### Searching among sheets that contain indium for a given band gap

Among 10 sheets that contain indium, we look for one whose band gap is 1.990 eV, to within 0.050 eV. Each candidate is calculated in turn with PBEsol, using GPAW 26.7.0.

The table below lists the mean nearest-neighbour distance of each candidate, as known from earlier calculations.

```
candidate         mean nearest-neighbour distance (Å)
AlGaInSe2S                                     2.4251
In2SbBr                                        2.9139
Ga3InS4                                        2.3654
GaIn5S6                                        2.4560
In2SbCl                                        2.8283
InCl3                                          2.5257
GaIn2Sb3Te3Se6                                 2.7744
GaIn2S3                                        2.3986
Al5Ga4In3Te2Se10                               2.4946
In2SbI                                         2.9528
```

Among sheets that contain indium, a larger mean nearest-neighbour distance has mostly gone together with a smaller band gap in earlier results, and the search makes use of this.

First we calculate AlGaInSe2S, which gives 2.081 eV. Too high. Following the rule of thumb, we choose Al5Ga4In3Te2Se10, whose mean nearest-neighbour distance of 2.4946 Å is larger, and find 1.665 eV. A linear estimate from the last two results places the target near a mean nearest-neighbour distance of 2.4403 Å. The closest candidate left is GaIn5S6, with 2.4560 Å. It yields 1.995 eV. Its result lies within the tolerance of the target, so this is the crystal sought, found after three runs.